The target is a volume per atom of 14.50 Å³ ± 0.03 Å³ for NbMoO5 (Amm2). The biaxial strain in the (010) plane is varied and each setting is evaluated with PET-OMat-S in UPET 0.3.1. Calculations are available only at the following settings: -1, 0, +1 and +2 %.

Starting at 0 %, the calculation returns 14.09 Å³. The result so far is too low. Given that stretching a crystal usually gives it more volume, +2 % is chosen next and yields 14.49 Å³. The target of 14.50 Å³ is thus reached within tolerance after two runs.